Using PBEsol in SIESTA 5.4.2, the Fermi velocity is calculated for one candidate after another, in order to find which of 10 crystals of space group R3m reaches 2.2 ×10⁵ m/s within 0.2 ×10⁵ m/s.

For each candidate, the already known mean atomic mass is listed below.

\begin{tabular}{lr}
\hline
candidate & mean atomic mass (u) \\
\hline
SrZnGaPt & 104.5 \\
BaZnGaPt & 116.9 \\
CaZrPI & 72.3 \\
Fe2AsI & 78.4 \\
NbMoSiC & 57.2 \\
AsTe3 & 114.4 \\
CaZnGaPt & 92.6 \\
BiTe3 & 147.9 \\
Co2NF & 37.7 \\
ZrTaSiC & 78.1 \\
\hline
\end{tabular}

The choice is guided by earlier results for crystals of space group R3m: where the mean atomic mass is higher, the Fermi velocity is mostly higher as well.

For CaZnGaPt, the first candidate, the calculation gives 6.0 ×10⁵ m/s. To lower the result, the search moves to a lower mean atomic mass: NbMoSiC, with 57.2 u, gives 3.6 ×10⁵ m/s. The result lies above the target. The next choice is therefore Co2NF, whose mean atomic mass of 37.7 u is lower. Its result is 2.1 ×10⁵ m/s. The search is thus complete: this crystal meets the requirement within the tolerance.